**Biaxial strain in the (001) plane as a route to a target volume per atom in MnFe2Co4Ni5 (Pmm2)**

The question here is the biaxial strain in the (001) plane at which MnFe2Co4Ni5 (Pmm2) attains a volume per atom of 11.407 Å³, within 0.010 Å³, and it is answered by calculations with MACE-MPA-0 in MACE 0.3.16. Runs could be performed at -0.8, 0, +0.8 and +1.6 % and at no other settings.

To begin with, a run at 0 % gives 11.258 Å³. The value so far was too low. Since stretching a crystal usually gives it more volume, the next run moved to +1.6 %, which gave 11.407 Å³. That result is within the tolerance, and no further runs were needed.